This section follows a search through 8 crystals that contain oxygen for a minimum direct gap of 10.8 eV, with a tolerance of 0.2 eV, where each candidate was calculated in turn with GLLB-SC in GPAW 26.7.0. The calculations start from structures that had already been relaxed with PBEsol.

For every candidate, the table below gives the mean atomic mass, which was known beforehand.

```json
[
  {"candidate": "ZrSnPb2O6", "structure": "P4mm", "mean atomic mass (u)": 72},
  {"candidate": "CaHfAl2O6", "structure": "Imm2", "mean atomic mass (u)": 37},
  {"candidate": "HfTiSiGeO8", "structure": "I-4m2", "mean atomic mass (u)": 38},
  {"candidate": "CuScO2", "structure": "P6_3/mmc", "mean atomic mass (u)": 35},
  {"candidate": "ZrSiO4", "structure": "I4_1/a", "mean atomic mass (u)": 31},
  {"candidate": "CO2", "structure": "C2/c", "mean atomic mass (u)": 15},
  {"candidate": "NbAlPb2O6", "structure": "P4/mmm", "mean atomic mass (u)": 63},
  {"candidate": "HfTi3O8", "structure": "C222", "mean atomic mass (u)": 38}
]
```

Among crystals that contain oxygen, a higher mean atomic mass has mostly gone along with a smaller minimum direct gap in earlier results, which served as a guide in this search. For HfTiSiGeO8, the first candidate, the calculated minimum direct gap is 3.0 eV. Being too low, the result leads to CO2, a candidate with a lower mean atomic mass of 15 u. Its calculation gives 10.9 eV. That matches 10.8 eV within the tolerance, so this crystal is the one being looked for.